# Which share of Zn replaced by Mg gives ZnSe (wurtzite) the volume per atom we want?

At which share of Zn replaced by Mg does the volume per atom of ZnSe (wurtzite) reach 26.07 Å³, to within 0.20 Å³? Calculations with PBEsol in ABINIT can answer that. The search is confined to 0, 25, 50, 75 and 100 %, as these are the only settings at which runs can be made.

The search opens at 50 %, with a result of 24.24 Å³. With the value too low and no direction yet known, the next calculation goes to 0 %. It returns 22.38 Å³. By a linear estimate from the last two runs, the target lies near 99 %. The run at 100 %, the nearest setting available, gives 26.19 Å³. With that, the target of 26.07 Å³ is met within the tolerance after three runs.